Search over pressure for a chosen minimum direct gap of PbTiO3 (cubic perovskite)

This search sought the pressure giving PbTiO3 (cubic perovskite) a minimum direct gap of 1.827 eV, within 0.006 eV. All runs used MS2 with GPAW. The calculations used structures relaxed beforehand with PBE. Runs were possible only at 0, 4, 8, 12 and 16 GPa.

The search started at 0 GPa, which gave 1.886 eV. Since the opening run sat at the edge of the available settings and came out too high, only one direction was left to search. 4 GPa followed and returned 1.859 eV. From a straight line through the last two points, the target lay at about 8.7 GPa. A run at the nearest available setting, 8 GPa, returned 1.831 eV. As this lay within the tolerance, the search stopped here, having used three runs.

Below is the full sequence of runs, given in the order they were performed.

<table>
<tr><th>pressure (GPa)</th><th>minimum direct gap (eV)</th></tr>
<tr><td>0</td><td>1.886</td></tr>
<tr><td>4</td><td>1.859</td></tr>
<tr><td>8</td><td>1.831</td></tr>
</table>